This search concerns KBiTe2 (R-3m). We want its mean nearest-neighbour distance to come to 3.3006 Å, within 0.0010 Å, by choosing the biaxial strain in the (0001) plane. Each setting is calculated with PBE in the unnamed code. The runs are limited to -0.8, 0, +0.8 and +1.6 %.

A first run at −0.8 % gives 3.2748 Å. The result so far is too low. We know that stretching a crystal usually moves its atoms apart. So the next run uses 0 %. It gives 3.2830 Å. Draw a straight line through the last two results. It meets the target near +1.72 %. The closest setting we can use is +1.6 %, which gives 3.3001 Å. The value lies within the tolerance. We stop after three runs.